We search for the strain along [100] under uniaxial stress that brings the mean nearest-neighbour distance of FeNi (P4/mmm) to 2.430 Å, with a tolerance of 0.001 Å. Each run uses EAM in LAMMPS. The choice of settings is limited to -1.5, 0, +1.5 and +3 %.

A first run at +1.5 % returns 2.424 Å. Too low, but a single point does not tell the direction. The second run, at 0 %, gives 2.430 Å. This meets the target of 2.430 Å within the tolerance, and the search stops.